# Screening crystals that contain strontium for a given shear modulus

I looked for a crystal among 13 crystals that contain strontium with a shear modulus of 24 GPa, within 3 GPa, calculating the shear modulus for one candidate at a time with PBEsol in CP2K.

Earlier calculations provide the mean nearest-neighbour distance for each candidate, as listed in the following table.

```json
[
  {"candidate": "Sr2TiIrO6 (I4/m)", "mean nearest-neighbour distance (Å)": 2.103},
  {"candidate": "SrCl2 (fluorite)", "mean nearest-neighbour distance (Å)": 3.014},
  {"candidate": "SrSnO3 (cubic perovskite)", "mean nearest-neighbour distance (Å)": 2.228},
  {"candidate": "SrAlSnH (P3m1)", "mean nearest-neighbour distance (Å)": 2.210},
  {"candidate": "SrCa2AsBr3 (P4/mmm)", "mean nearest-neighbour distance (Å)": 2.984},
  {"candidate": "BaSr2CaSb2O (I4mm)", "mean nearest-neighbour distance (Å)": 2.825},
  {"candidate": "SrPbO3 (cubic perovskite)", "mean nearest-neighbour distance (Å)": 2.328},
  {"candidate": "SrPtSn3 (I4mm)", "mean nearest-neighbour distance (Å)": 2.837},
  {"candidate": "Sr3ZnO4 (Pm-3m)", "mean nearest-neighbour distance (Å)": 2.495},
  {"candidate": "Sr4Sb2O (I4/mmm)", "mean nearest-neighbour distance (Å)": 2.850},
  {"candidate": "K2SrC2O6 (R-3m)", "mean nearest-neighbour distance (Å)": 1.697},
  {"candidate": "SrGa2 (P6/mmm)", "mean nearest-neighbour distance (Å)": 2.796},
  {"candidate": "SrTiO3 (cubic perovskite)", "mean nearest-neighbour distance (Å)": 2.116}
]
```

I picked the next candidate using a trend seen in earlier results for crystals that contain strontium, where those with a larger mean nearest-neighbour distance mostly have a lower shear modulus.

1. The shear modulus of Sr2TiIrO6, the first candidate, is 89 GPa.
2. Because this is too high, I picked Sr4Sb2O next, with a larger mean nearest-neighbour distance (2.850 Å). The calculation yields 30 GPa.
3. Drawing a straight line through the two most recent results gives a mean nearest-neighbour distance of roughly 2.926 Å. I therefore calculated SrCa2AsBr3 (2.984 Å), the nearest candidate left, and obtained 22 GPa.

This crystal is therefore the one I was looking for.